MnCoP (Pnma): adjusting the share of Mn replaced by Fe to match a given maximum atomic spin moment

The task: find the share of Mn replaced by Fe at which MnCoP (Pnma) has a maximum atomic spin moment of 2.00 μB, give or take 0.20 μB. Each trial is a PBE calculation run in Quantum ESPRESSO 7.5. All crystal structures were first relaxed with PBEsol, and the calculations were then done on those structures. The available settings are limited to 0, 25, 50, 75 and 100 %.

The first run, at 0 %, gives 2.54 μB.

We began at one end of the range and got a value above the target. The search can only continue in one direction now. Trying 50 % gives 2.50 μB.

We moved in the right direction, just not far enough. The next run, at 75 %, gives 2.46 μB.

The last step went the right way but not far enough, so we go further to 100 %. This gives 1.67 μB.

Settings 75 % and 100 % sit next to each other and bracket the target of 2.00 μB, but both results fall outside the tolerance. So there is no setting to report, only the closest one, 100 %, which gives 1.67 μB. Interpolating linearly between the two gives an estimate of about 90 %.